**Finding a crystal with a set bulk modulus among crystals of the NiAs type**

Which of 8 crystals of the NiAs type reaches a bulk modulus of 65.3 GPa, within 4.0 GPa? We answer this with PET-MAD-S 1.6 in UPET 0.3.1, calculating one candidate at a time.

Earlier calculations supply these values of the mean nearest-neighbour distance for the candidates:

| candidate | mean nearest-neighbour distance (Å) |
|---|---|
| LuS | 2.720 |
| AlP | 2.522 |
| CdTe | 3.058 |
| AlN | 2.032 |
| AlAs | 2.631 |
| InAs | 2.858 |
| GeSn | 2.907 |
| NbS | 2.530 |

This trend holds for crystals of the NiAs type in earlier results: as the mean nearest-neighbour distance gets larger, the bulk modulus mostly gets lower. It guides which candidate comes next. We start with AlN, whose bulk modulus comes out as 248.2 GPa. To bring the value down, the next candidate is GeSn, with a larger mean nearest-neighbour distance of 2.907 Å. It gives 55.4 GPa. The last two results, joined by a straight line, point to a mean nearest-neighbour distance of about 2.862 Å. Of the candidates left, InAs lies closest with 2.858 Å. It gives 66.8 GPa. That matches the target of 65.3 GPa within the tolerance, and the search ends after three runs.